This study searches for the pressure that brings the minimum direct gap of WSnO5 (I4mm) to 2.381 eV, to within 0.020 eV, using PBEsol calculations in Quantum ESPRESSO 7.5. Only the settings 0, 1.5, 3 and 6 GPa were available for the runs.

The search begins at 0 GPa, with a result of 2.236 eV. The opening run sat at one end of the available settings, and the value it produced was too low. The remaining candidates all lie on one side, so 1.5 GPa comes next. Its result is 2.387 eV. The value is close enough to the target, and the search ends after two runs. Interpolation between the calculated runs gives about 1.44 GPa as the setting for exactly 2.381 eV.